Among 16 crystals that contain magnesium, we search for a band gap of 1.143 eV, with a tolerance of 0.100 eV. The band gap is calculated for one candidate after another, with AM05 in VASP. The structures used here come from an earlier relaxation with r2SCAN. The mean atomic mass of each candidate is already known. It is listed below.

```
candidate,structure,mean atomic mass (u)
Y3Mg3Ag2Au,Amm2,83.59
Mg5Zn2O7,C2/m,26.02
CaMg3C8,Immm,17.42
Mg2SnO4,Pbam,33.05
YMgAg,P-62m,73.69
NaMgSb,P6_3mc,56.35
MgZn3Sb2S,P4/mmm,70.86
Ca3MgC8,Immm,20.05
La2MgSiO6,R-3,42.62
Y2MgP2Br2,R3m,60.55
Mg2ZnCd5O8,Cm,50.25
Mg2SiSnO6,R3,29.14
MgZn3P2S,P4/mmm,44.92
MgTiZnSnO6,R3,35.23
Na4Mg4Sb3P,Cm,48.79
YMgAu,P-62m,103.39
```

The choice was guided by earlier results for crystals that contain magnesium. In that group, those with a higher mean atomic mass mostly have a smaller band gap.

For YMgAu, the first candidate, we get 0.000 eV. That value is too low. We move to a lower mean atomic mass and take Y3Mg3Ag2Au, whose mean atomic mass is 83.59 u. The result is 0.000 eV. The result is below the target. The next candidate should have a lower mean atomic mass. We choose Y2MgP2Br2, at 60.55 u. It gives 1.196 eV. This is within the tolerance. So this crystal is the one, found after three runs.